This search looks among 12 crystals with the rock-salt structure for a lattice parameter a of 4.110 Å within 0.080 Å. Each candidate is calculated in turn with PBE+D4 in the unnamed code.

Below, each candidate is listed with its known mean atomic mass.

| candidate | mean atomic mass (u) |
|---|---|
| SnSe | 98.84 |
| MgO | 20.15 |
| LuN | 94.49 |
| MnSe | 66.95 |
| ZrS | 61.64 |
| FeO | 35.92 |
| CdSe | 95.69 |
| CsH | 66.96 |
| VN | 32.47 |
| YSb | 105.33 |
| TbN | 86.47 |
| CoO | 37.47 |

Among crystals with the rock-salt structure, a higher mean atomic mass has mostly gone with a larger lattice parameter a in earlier results, and the choice here follows this.

A first calculation on SnSe yields 5.971 Å.

Since the result is too high, VN is chosen next for its lower mean atomic mass of 32.47 u, and it gives 4.081 Å.

This crystal is the one that was looked for, and the search ends here.